At which biaxial strain in the (100) plane does the volume per atom of Al3CoCu3 (Imm2) reach 12.612 Å³, within 0.010 Å³? Calculations with PBEsol in VASP 6.6.1 answer this. The possible settings are 0, +0.75, +1.5 and +2.25 %, and no others.

The first run, at 0 %, gives 12.422 Å³. The value so far is too low. Since stretching a crystal usually gives it more volume, the next setting is +0.75 %, which gives 12.508 Å³. From a straight line through the last two runs, the estimate is +1.66 %. The run at +1.5 %, nearest to it, gives 12.608 Å³. That matches 12.612 Å³ within tolerance, so the search stops here, after three runs.